The target is an in-plane stress of -5.1 GPa for LaTaPb2O6 (C2/m). A deviation of up to 0.4 GPa is acceptable. We change the biaxial strain in the (001) plane and calculate with MACE-MPA-0 in MACE. Only the following settings can be chosen for a run: -3, -1.5, +1.5 and +3 %.

First we try -1.5 %. We obtain -2.2 GPa. The current value is too high. Here the physics helps, since more stretching needs more tensile stress. The next setting is therefore -3 %. It gives -4.8 GPa. That is what we wanted. The target of -5.1 GPa is reached within the tolerance, and the search ends after two runs.